# Strain along [11-20] under uniaxial stress as a control on the minimum direct gap of BN (P6_3/mmc)

This search looks for the strain along [11-20] under uniaxial stress that brings the minimum direct gap of BN (P6_3/mmc) to 5.079 eV within 0.008 eV. All runs use G0W0@PBE in VASP 6.6.1. All calculations start from structures previously relaxed with rev-vdW-DF2. Only the settings -2, -1, 0, +1 and +2 % were available for the runs.

Starting at 0 %, the calculation gives 5.122 eV.

This is too high, and one run does not show which way to go, so a second run is made at +2 %. It gives 5.039 eV.

A straight line through the last two runs reaches the target at about +1.0 %. The nearest available setting is +1 %, which gives 5.080 eV.

With this value inside the tolerance, the search stops after three runs.

The table that follows gives every run in the sequence in which it was carried out.

| strain (%) | minimum direct gap (eV) |
|---|---|
| 0 | 5.122 |
| 2 | 5.039 |
| 1 | 5.080 |